To find which of 11 crystals that contain cadmium reaches a minimum direct gap of 2.21 eV (within 0.10 eV), I ran HSE06@PBE in GPAW 26.7.0 on one candidate after another. I took the crystal structures from an earlier relaxation with PBEsol and did not relax them again. Here are the candidates with their known mean atomic mass:

| candidate | structure | mean atomic mass (u) |
|---|---|---|
| MgCd2SeS2 | Imm2 | 65.37 |
| MgZn2CdSe4 | Pm | 72.92 |
| ZnCdCl4 | I-4 | 53.27 |
| Mg2ZnCdO4 | Amm2 | 36.30 |
| CaCdC2O6 | R-3 | 27.25 |
| Cd2Sb2O7 | Fd-3m | 52.76 |
| LaCd2SbO6 | R-3 | 58.15 |
| MgAlGa3CdO8 | R3m | 35.78 |
| Mg3Zn2CdO6 | Cm | 34.34 |
| ZnCdSi2O6 | C2/c | 33.00 |
| Cs2ZnCdO3 | Pc | 70.23 |

For crystals that contain cadmium, earlier results show that those with a higher mean atomic mass mostly have a smaller minimum direct gap, so I used that to guide the choice.

For ZnCdSi2O6, my first candidate, the minimum direct gap is 4.63 eV.

This is too high, so a crystal with a higher mean atomic mass is next: MgCd2SeS2, with 65.37 u. It gives 2.49 eV.

Fitting a straight line to the last two results, the target should be at a mean atomic mass of roughly 69.61 u. The closest remaining candidate is Cs2ZnCdO3 (70.23 u), which gives 2.60 eV.

That result for Cs2ZnCdO3 goes against the trend, so the mean atomic mass alone doesn't decide it. I continued from this point. With the value too high, the next candidate is MgZn2CdSe4, with a higher mean atomic mass (72.92 u). It yields 2.11 eV.

This crystal is the one I was searching for.